### Finding the pressure that sets the volume per atom of TaIrO4 (P2_1/c)

For TaIrO4 (P2_1/c), the pressure is changed until the volume per atom is 9.830 Å³, within 0.030 Å³. All runs are done with PBEsol in the unnamed plane-wave code. Only the values 0, 5, 10, 15 and 20 GPa can be sampled in the calculations.

At 0 GPa, the first run gives 10.135 Å³.

The value so far is too high. We know that pressure lowers the volume per atom. The next run therefore used 10 GPa. It gave 9.830 Å³. This is within the tolerance of the target. The search ends here.